## SrSi2 (I4_1/amd): the share of Sr replaced by Ca that gives a wanted lattice parameter a

Question: which share of Sr replaced by Ca gives SrSi2 (I4_1/amd) a lattice parameter a of 6.1761 Å, to within 0.0100 Å? Runs with VASP 6.6.1 at the r2SCAN level settle it. Runs are available only at 0, 25, 50, 75 and 100 %.

At 75 %, the starting value is 6.1124 Å. The value is too low. With only one point, the direction is unclear, so we try 25 %, which gives 6.2332 Å.

A linear estimate from the last two runs puts the target at about 49 %, so we run the closest setting, 50 %, and get 6.1771 Å. The result is within tolerance, which ends the search after three runs.